This search looks for the pressure that brings the density of Al3InN4 (Pm-3m) to 5.762 g/cm³, to within 0.010 g/cm³, using LDA in Quantum ESPRESSO. Runs are available at 0, 3, 6 and 9 GPa and at no other settings.

Starting at 0 GPa, the calculation returns 5.570 g/cm³.

It is known that pressure raises the density. Since the value found so far is too low, the search shifts accordingly to 6 GPa, where the result is 5.700 g/cm³.

A straight line through the last two runs reaches the target at about 8.9 GPa. The nearest available setting is 9 GPa, which gives 5.762 g/cm³.

With that, the target of 5.762 g/cm³ is met within the tolerance, and three runs turned out to be enough.